For ZrB2 (P6/mmm), the share of Zr replaced by Nb yielding a density of states near the Fermi level of 0.10 states/eV per atom to within 0.01 states/eV per atom is sought. PBE calculations with CP2K are used for this purpose. The crystal structures had been relaxed beforehand with PBEsol. Only the settings 0, 33.3, 66.7 and 100 % were accessible to the calculations.

The search is started at 100 %, where 0.33 states/eV per atom is obtained. The value from the first run at an extreme setting was found to be too high, which left settings on one side only. 66.7 % was taken next and gave 0.27 states/eV per atom.

The direction is confirmed but the distance is too short, so the next run is placed at 0 %. It results in 0.10 states/eV per atom. The result falls within the tolerance, and the search was terminated at this point.